**In-plane stress of CaMgF4 (P4/mmm) as a function of biaxial strain in the (100) plane**

This section determines the biaxial strain in the (100) plane at which the in-plane stress of CaMgF4 (P4/mmm) reaches -1.6 GPa, within 0.3 GPa. The question is answered by calculations with PBE in CP2K 2026.2. Results can be obtained at -2, -1, +1 and +2 %, and at no other settings.

The starting point is -2 %, which gives -3.2 GPa. The result so far is too low. The relation that more stretching needs more tensile stress determines the side on which the search continues, and the calculation at -1 % yields -1.5 GPa. The value falls within the accepted tolerance, which brings the search to an end after two runs. The exact target of -1.6 GPa would, according to interpolation between the runs, be attained at about -1.06 %.